This record addresses the following question: at which strain along [0001] under uniaxial stress does the mean nearest-neighbour distance of Si3Ge (R3m) reach 2.3378 Å, within 0.0020 Å? The answer is determined by calculations with PBEsol in VASP. Results exist for the settings -2.4, -1.2, 0, +1.2 and +2.4 % only. Intermediate settings were not computed.

The search begins at 0 %, where the result is 2.3607 Å. As stretching a crystal usually moves its atoms apart, and the value obtained so far was too high, the search continued with −1.2 %. The result was 2.3500 Å. On a straight line through the last two results, the target lies at approximately −2.6 %. At −2.4 %, the closest available setting, the value is 2.3389 Å. The result is close enough to 2.3378 Å, so no further runs are needed. The search took three runs.